# Selecting one of the iron-doped crystals by its substitution energy

Which of 13 iron-doped crystals has a substitution energy of 1.548 eV, within 0.040 eV? The substitution energy is calculated for one candidate at a time with PBE+D3(BJ) in VASP 6.6.1.

Earlier calculations give the distance to the site's neighbours of each candidate, as listed below.

| candidate | crystal structure | defect | mean distance to neighbours (Å) |
|---|---|---|---|
| TiMoSeS3 | P3m1 | Fe-doped, cell of 24 atoms | 2.306 |
| WMoSe4 | P-6m2 | Fe-doped, cell of 24 atoms | 2.455 |
| GaInTe2 | P-6m2 | Fe-doped, cell of 32 atoms | 2.530 |
| VW2MoS8 | Pmm2 | Fe-doped, cell of 24 atoms | 2.323 |
| MoS2 | P6_3/mmc | Fe-doped, cell of 24 atoms | 2.323 |
| Mo2Se3S | P3m1 | Fe-doped, cell of 24 atoms | 2.445 |
| WMo3S8 | Imm2 | Fe-doped, cell of 24 atoms | 2.324 |
| ZrNbMo2S8 | P3m1 | Fe-doped, cell of 36 atoms | 2.332 |
| NbMoSe2S2 | P-6m2 | Fe-doped, cell of 24 atoms | 2.431 |
| WMoS4 | P-6m2 | Fe-doped, +2% biaxial strain in the (0001) plane, cell of 24 atoms | 2.343 |
| W4Se7S | P3m1 | Fe-doped, cell of 36 atoms | 2.439 |
| VWS4 | P-6m2 | Fe-doped, cell of 24 atoms | 2.322 |
| MoSe2 | P6_3/mmc | Fe-doped, cell of 24 atoms | 2.454 |

In earlier results for iron-doped crystals, distance to the site's neighbours and substitution energy have mostly moved in opposite directions, a larger distance to the site's neighbours going with a lower substitution energy. This helps decide which candidate to try. Starting with Fe-doped W4Se7S, the substitution energy comes out at 2.090 eV. Too high, so Fe-doped GaInTe2 is tried next, with a larger distance to the site's neighbours of 2.530 Å. Its result is 1.545 eV. The search ends with Fe-doped GaInTe2, whose value of 1.545 eV is close enough to 1.548 eV, after two runs.